Aim: among 12 crystals that contain lanthanum, find one with a formation energy of -2.630 eV/atom, within 0.090 eV/atom. Candidates are calculated one by one with PBEsol in VASP.

The mean nearest-neighbour distance of every candidate is known from earlier calculations and listed below.

```
candidate          mean nearest-neighbour distance (Å)
LaGdRu4Si4 (Cmmm)                                 2.53
Li4La4Si5Ge (Cm)                                  2.69
LaV2BiO8 (I-4m2)                                  1.83
La2AgSi2Pb (Imm2)                                 2.73
La2InRh2 (P4/mbm)                                 2.88
LaY3O6 (P3m1)                                     2.30
LaCdHg2 (Heusler)                                 3.16
La2VCuO6 (P4/mmm)                                 2.04
La2GaNi2As (Imm2)                                 2.63
La2SbO2 (I4/mmm)                                  2.60
NaLi2LaP2 (P-3m1)                                 2.67
La8SeS7O4 (Pm)                                    2.56
```

For crystals that contain lanthanum, earlier results suggest that the formation energy is mostly higher where the mean nearest-neighbour distance is larger, so the choice follows the mean nearest-neighbour distance.

First up is LaGdRu4Si4, at -0.902 eV/atom. This is too high. The next candidate should have a smaller mean nearest-neighbour distance. La2VCuO6, at 2.04 Å, gives -2.647 eV/atom. The result meets the target of -2.630 eV/atom, which ends the search with this crystal.